The task is to find, among 16 crystals of four elements, a crystal with an energy of the first bright exciton of 4.44 eV, to within 0.09 eV. Each candidate is calculated separately with HSE06+BSE in VASP. The crystal structures were relaxed beforehand with HSE06+D3, a different method from the one used for these values. The mean atomic mass of every candidate is known beforehand and is shown below.

```
candidate           mean atomic mass (u)
H4SeCN2 (P-42_1m)                  15.38
H4CSN2 (Pmc2_1)                     9.51
H4SeCN2 (P2_12_12)                 15.38
H4CN2O (P-42_1m)                    7.51
AsPN2F4 (Cm)                       26.24
H4CSN2 (Pnma)                       9.51
H4CSN2 (P-42_1m)                    9.51
PbH9C3Cl (P2_1/m)                  20.55
TeH4CN2 (P2_1/c)                   21.46
H4SeCN2 (Pnma)                     15.38
RuC3Br2O3 (C2/m)                   38.32
H4CSN2 (P2_1/c)                     9.51
SnH9C3Cl (P2_1/m)                  14.23
GeH9C3Cl (P2_1/m)                  10.94
ZrWMoO8 (P3m1)                     45.36
TeH4CN2 (Pnma)                     21.46
```

A trend from earlier results guides the choice. Among crystals of four elements, those whose mean atomic mass is higher mostly have an energy of the first bright exciton that is lower.

1. We begin with TeH4CN2 (P2_1/c). Its energy of the first bright exciton comes out as 3.13 eV.
2. The value is below the target. We therefore choose H4CN2O, which has a lower mean atomic mass of 7.51 u, and obtain 5.43 eV.
3. A straight line through the last two results puts the target at a mean atomic mass of about 13.51 u. Of the crystals left, SnH9C3Cl comes nearest, with 14.23 u. It gives 4.50 eV.

That is close enough to 4.44 eV, and the search ends with this crystal.